A target density among crystals of space group C2

This section looks for a crystal among 14 crystals of space group C2 whose density is 5.0 g/cm³, give or take 0.4 g/cm³. Candidates are calculated one by one with PBEsol in GPAW 26.7.0.

For guidance, the table below gives the known mean atomic mass of every candidate.

| candidate | mean atomic mass (u) |
|---|---|
| Zn4Si3GeAs8 | 63.6 |
| Si2SeS3 | 38.6 |
| Al2Ga2CdHgTe8 | 109.1 |
| Cu3AgHg2Sn2Te8 | 122.4 |
| SiGe3O8 | 31.2 |
| TaNb3N4 | 64.5 |
| TaNbP2 | 84.0 |
| Ga2Cu2Te3S | 85.2 |
| Al3GaIn2Sb2As4 | 77.0 |
| KInP2S7 | 40.0 |
| Pd7PtMo4 | 110.3 |
| W3Si5Ge | 85.0 |
| HfTiSi3Ge | 63.9 |
| Ga3Au2Pt | 133.0 |

The choice is guided by earlier results for crystals of space group C2: those whose mean atomic mass is higher mostly have a density that is higher. The search opens with W3Si5Ge, and its density is 10.4 g/cm³. Too high, so a lower mean atomic mass is called for. The next choice is SiGe3O8, at 31.2 u, and it yields 3.5 g/cm³. The last two results, joined by a straight line, suggest a mean atomic mass of about 42.9 u. The closest remaining match is KInP2S7, with 40.0 u, giving 2.7 g/cm³. This moves away from the target despite the rule of thumb, a reminder that the mean atomic mass is only a rough guide. We continue with KInP2S7 set aside. Since the result is below the target, the next candidate should have a higher mean atomic mass. We pick Zn4Si3GeAs8 (63.6 u), which gives 4.9 g/cm³. It therefore matches the target of 5.0 g/cm³, and the search is complete.